Problem: at which biaxial strain in the (001) plane does the band gap of LiCl (rock salt) reach 7.61 eV, to within 0.01 eV? We answer this with HSE06@PBE calculations in GPAW. The crystal structures had been relaxed with r2SCAN before these calculations. Keep in mind that calculations are available only at -2, -1, 0, +1 and +2 %, so the answer has to be one of these settings.

Starting at 0 %, we find 7.80 eV. This is too high, and one run does not tell us which way to go. A second run at +1 % gives 7.71 eV. Drawing a straight line through the last two results, we expect the target at about +2.1 %. The nearest setting we can use is +2 %, and it gives 7.61 eV. That is close enough to the target of 7.61 eV, and the search ends after three runs.